### Locating the strain along [001] under uniaxial stress at which InAlSb2 (Cm) attains a target mean nearest-neighbour distance

The aim is to find the strain along [001] under uniaxial stress that brings the mean nearest-neighbour distance of InAlSb2 (Cm) to 2.7304 Å with a tolerance of 0.0007 Å. Calculations are carried out at the MACE-MPA-0 level in MACE. Runs are available exclusively at -2, -1, 0, +1 and +2 %, and no intermediate settings were examined.

A first run is performed at 0 % and gives 2.7248 Å. The result to date is too low. It is established that stretching a crystal usually moves its atoms apart, so the search continues with +1 %, for which a value of 2.7279 Å is obtained. A linear estimate based on the last two runs places the target near +1.8 %. The closest setting available is +2 %, which yields 2.7306 Å. This value meets the target within the tolerance, and no further calculations are required.

The table below collects every run reported here, in the sequence in which it was performed.

<table>
<tr><th>strain (%)</th><th>mean nearest-neighbour distance (Å)</th></tr>
<tr><td>0</td><td>2.7248</td></tr>
<tr><td>1</td><td>2.7279</td></tr>
<tr><td>2</td><td>2.7306</td></tr>
</table>